Target: a mean nearest-neighbour distance of 2.426 Å within 0.040 Å, among 15 crystals that contain aluminium. Each candidate is calculated in turn with PBE+D3(BJ) in VASP. Known mean atomic mass of the candidates:

\begin{tabular}{lrr}
\hline
candidate & structure & mean atomic mass (u) \\
\hline
AlGa2B3P6 & Amm2 & 32.1 \\
AlAuNCl & R3m & 68.4 \\
AlTlAs2 & P4/mmm & 95.3 \\
Al2B4P3N3 & Cm & 19.3 \\
AlCl3 & C2/m & 33.3 \\
AlGa2InTe4 & P3m1 & 99.0 \\
AlAuI4 & R-3m & 121.9 \\
Al3InAs4 & Pm & 61.9 \\
Al2In4Se3S3 & Cm & 70.5 \\
Al2SeS & P6\_3mc & 41.2 \\
Al2Ga3InN6 & P31m & 38.5 \\
Al2SeS & P-6m2 & 41.2 \\
LiAlBr4 & P-4m2 & 58.9 \\
BaAlGeH & P3m1 & 59.5 \\
AlGaO3 & R3c & 28.9 \\
\hline
\end{tabular}

The choice is guided by earlier results for crystals that contain aluminium: where the mean atomic mass is higher, the mean nearest-neighbour distance is mostly larger as well.

The search starts with Al2B4P3N3, whose mean nearest-neighbour distance comes out as 1.641 Å. This is too low, so a crystal with a higher mean atomic mass comes next: AlGa2InTe4, with 99.0 u. It gives 2.636 Å. A straight line through the last two results puts the target at a mean atomic mass of about 82.2 u. Of those left, Al2In4Se3S3 comes nearest (70.5 u) and gives 2.549 Å. A straight line through the last two points calls for a mean atomic mass of about 30.2 u. AlGaO3, whose mean atomic mass is 28.9 u, comes nearest and gives 1.888 Å. The last two results, joined by a straight line, reach the target at a mean atomic mass of about 62.8 u. Of the remaining crystals, Al3InAs4 with 61.9 u is closest. It gives 2.470 Å. By a straight line through the last two results, the target lies at a mean atomic mass of about 59.4 u. BaAlGeH (59.5 u) is nearest and yields 2.147 Å. Search ended without a match after six runs. From the results and the search rule, the wanted crystal should have a mean atomic mass between 59.5 u and 61.9 u, but no untried candidate falls in that range. Closest result: Al3InAs4, at 2.470 Å.